Candidates from crystals that contain lead with a prescribed shear modulus

This section describes a search among 15 crystals that contain lead for a shear modulus of 27 GPa (tolerance 2 GPa). Candidates were calculated sequentially with SevenNet-0 in SevenNet. The table below gives the formation energy of each candidate, taken from earlier calculations.

| candidate | structure | formation energy (eV/atom) |
|---|---|---|
| Pb2SeS | P4/mmm | -0.549 |
| Ca6SnPbO2 | Fm-3m | -1.618 |
| Zr4AlPb | P-6m2 | -0.255 |
| TaNbPb2O6 | P4/mmm | -2.018 |
| Ti4Pb2ClO9F | Cm | -2.612 |
| Pb4SeS3 | Pmmm | -0.547 |
| V6SnPb | Pm-3 | 0.110 |
| CdPbSeS | R3m | -0.524 |
| HfTi2Pb3O9 | Cmm2 | -2.437 |
| TiSnPb2O6 | P4mm | -1.888 |
| GePb3Se4 | P4/mmm | -0.452 |
| MnPbSe2 | I4_1/amd | -0.465 |
| Zr6SnPbO8F12 | F-43m | -3.263 |
| Cs2CdPbBr3Cl3 | Pmmm | -1.481 |
| KPb2 | cubic Laves | -0.197 |

The choice of the next candidate draws on earlier results for crystals that contain lead, in which a higher formation energy was mostly accompanied by a lower shear modulus.

The first calculation, for Ti4Pb2ClO9F, yields a shear modulus of 34 GPa.

As the result exceeds the target, we turned to TiSnPb2O6, whose formation energy is higher (-1.888 eV/atom). The calculated value is 30 GPa.

A straight line through the last two results puts the target at a formation energy of about -1.345 eV/atom. Of the remaining candidates, Cs2CdPbBr3Cl3 comes closest (-1.481 eV/atom), and it gives 9 GPa.

This is too low, so a crystal with a lower formation energy was chosen next: Ca6SnPbO2, with a formation energy of -1.618 eV/atom. It gives 28 GPa.

The search thus ends with this crystal, whose value agrees with the target of 27 GPa within the tolerance.